The question for this entry: at which pressure does the lattice parameter a of Sc2GaN3 (Immm) reach 3.096 Å, within 0.004 Å? We answer it with PBE calculations in VASP 6.6.1. Runs are possible only at 0, 5, 10 and 20 GPa.

Our first setting is 0 GPa. It gives 3.143 Å.

The current result is too high. It helps to recall that pressure usually shortens the lattice parameters. Following that, we moved to 5 GPa, with a result of 3.120 Å.

A straight line through the last two runs reaches the target at about 10.2 GPa. The nearest setting we can use is 10 GPa, and it gives 3.099 Å.

The result lies within the tolerance, and we stop the search at this point.

To keep the record complete, every run described above appears in the table below, earliest first.

| pressure (GPa) | a (Å) |
|---|---|
| 0 | 3.143 |
| 5 | 3.120 |
| 10 | 3.099 |